### Finding the biaxial strain in the (001) plane that gave Ir2Si2Ge (I4/mmm) a set density of states near the Fermi level

Goal: a density of states near the Fermi level of 0.46 states/eV per atom (within 0.01 states/eV per atom) for Ir2Si2Ge (I4/mmm), to be reached by adjusting the biaxial strain in the (001) plane. All runs used PBEsol in Quantum ESPRESSO. Only the settings 0, +0.75, +1.5 and +2.25 % were available for runs.

The first run, at +0.75 %, gave 0.39 states/eV per atom. Too low. With only one point the direction was not known, so a second run followed at +1.5 %, giving 0.42 states/eV per atom. Fitting a straight line to the last two runs gave about +2.50 %. The closest setting on hand, +2.25 %, was run next and gave 0.46 states/eV per atom. The result lay within the tolerance, so the search stopped there.